Which pressure puts the lattice parameter a of Mg3Sb2 (P-3m1) at 4.4731 Å, allowing 0.0040 Å either way? Runs with PBEsol in VASP provide the answer. Runs were possible at a fixed set of values, namely 0, 1, 2 and 3 GPa.

The search begins at 2 GPa, which gives 4.4967 Å.

The result is too high. Basic physics says that pressure usually shortens the lattice parameters. This makes 3 GPa the sensible next setting. It returns 4.4713 Å.

This result is close enough to the target of 4.4731 Å. The search is over after two runs.

Between the runs, an interpolation puts exactly 4.4731 Å at about 2.93 GPa.